**Reaching a chosen minimum optical phonon frequency in SiGe3 (P-4m2) by adjusting biaxial strain in the (100) plane**

Calculations with PBEsol in GPAW 26.7.0 are used to determine the biaxial strain in the (100) plane at which the minimum optical phonon frequency of SiGe3 (P-4m2) comes to 72.5 cm⁻¹, within a tolerance of 0.2 cm⁻¹. The calculations, however, can only be carried out at -3, -2, -1 and 0 %, and at no other settings.

The first run, at -1 %, gives 77.0 cm⁻¹.

So far the value is above the target. To learn which way to go, we make a second run at -3 %, and it returns 72.4 cm⁻¹.

With this result inside the tolerance, the search stops, having taken two runs in total.